Screening crystals of space group Pnma for a target mean nearest-neighbour distance

We searched among 11 crystals of space group Pnma for one with a mean nearest-neighbour distance of 1.729 Å, within 0.030 Å, calculating the mean nearest-neighbour distance with PET-OMAD-S in UPET for one candidate at a time. For all candidates, the mean atomic mass is available in advance and is summarized below.

```
candidate  mean atomic mass (u)
HfPtSi                   133.89
CsCaI3                   110.74
Sc2PbTe4                 115.36
Ta2As3                   117.33
LiCdPO4                   30.62
NiSi                      43.39
GaRu                      85.40
TlAgTe                   146.62
LuScS3                    63.22
GeSe                      75.80
AlGa                      48.35
```

The choice of candidates was guided by earlier results for crystals of space group Pnma, in which a higher mean atomic mass mostly goes together with a larger mean nearest-neighbour distance.

We began with GaRu, for which the calculation yields 2.511 Å. As the value lies above the target, the search continued with LiCdPO4, which has a lower mean atomic mass of 30.62 u and gives 1.728 Å. Its value matches the target of 1.729 Å within the tolerance, so this is the crystal that was sought.